## Matching a desired volume per atom within a set of crystals that contain hafnium

The question here is which of 9 crystals that contain hafnium has a volume per atom of 25.7 Å³, within 0.6 Å³. The volume per atom is calculated with PBE in VASP, one candidate at a time.

The candidates and their known mean atomic mass are these:

```json
[
  {"candidate": "Sr2Hf2W", "structure": "P3m1", "mean atomic mass (u)": 143.2},
  {"candidate": "Hf5Te", "structure": "P4/mmm", "mean atomic mass (u)": 170.0},
  {"candidate": "HfTi2S4", "structure": "P-4m2", "mean atomic mass (u)": 57.5},
  {"candidate": "HfH8", "structure": "F-43m", "mean atomic mass (u)": 20.7},
  {"candidate": "HfTi2Si2", "structure": "P-3m1", "mean atomic mass (u)": 66.1},
  {"candidate": "Hf2TiN3", "structure": "P-3m1", "mean atomic mass (u)": 74.5},
  {"candidate": "Hf4N", "structure": "Pm-3m", "mean atomic mass (u)": 145.6},
  {"candidate": "Hf5C3", "structure": "Im-3m", "mean atomic mass (u)": 116.1},
  {"candidate": "HfMo3", "structure": "Cu3Au type", "mean atomic mass (u)": 116.6}
]
```

In earlier results for crystals that contain hafnium, the mean atomic mass and the volume per atom mostly rise together, those with a higher mean atomic mass having a larger volume per atom. We follow this trend in choosing. Starting with HfH8, we obtain 5.3 Å³. The result is too low. Following the rule of thumb, we pick Hf4N, which has a higher mean atomic mass of 145.6 u, and obtain 18.3 Å³. That falls short, so a crystal with a higher mean atomic mass is next. For Hf5Te, with a mean atomic mass of 170.0 u, we find 26.0 Å³. This crystal is the one we were looking for, found after three runs.